**Screening crystals that contain oxygen for a target density**

This search identifies, among 14 crystals that contain oxygen, a crystal whose density equals 3.539 g/cm³ within 0.200 g/cm³, calculating one candidate at a time (PET-MAD-S 1.6, UPET).

Already known for all candidates is the mean atomic mass, shown below.

| candidate | structure | mean atomic mass (u) |
|---|---|---|
| HfGeO4 | Cmmm | 53 |
| In2MoO6 | P4_2/mnm | 47 |
| CaLi4B2O6 | Pnnm | 14 |
| Li2WGeO6 | P4/m | 37 |
| BaSrTi2O6 | Pmm2 | 42 |
| Li2SiO3 | Cmc2_1 | 15 |
| Sr2ScTaO6 | P4/mmm | 50 |
| La2ScAlO6 | P4/mmm | 45 |
| HfSiO4 | P-42_1m | 45 |
| SiO2 | Ima2 | 20 |
| Ba2CdGe2O7 | P-42_1m | 54 |
| K2TaSbO6 | P4/mmm | 48 |
| SiGeO4 | Cmmm | 27 |
| Li6WO6 | R-3 | 25 |

Guided by earlier results, in which crystals that contain oxygen with a higher mean atomic mass mostly show a higher density, the search proceeds accordingly. The calculation begins with La2ScAlO6 and yields 6.171 g/cm³. To lower the result, the next candidate has a lower mean atomic mass: SiO2 at 20 u, yielding 1.872 g/cm³. Linear estimation suggests a mean atomic mass of about 30 u. Among those left, SiGeO4 (27 u) is closest, with a result of 5.340 g/cm³. A straight line through the last two results puts the target at a mean atomic mass of about 23 u. Of the remaining candidates, Li6WO6 (25 u) comes nearest and gives 4.225 g/cm³. The search ends without a match. The results so far and the guiding rule place the wanted mean atomic mass between 20 u and 25 u, but no untried candidate falls in this interval. The closest result is that of Li6WO6, at 4.225 g/cm³.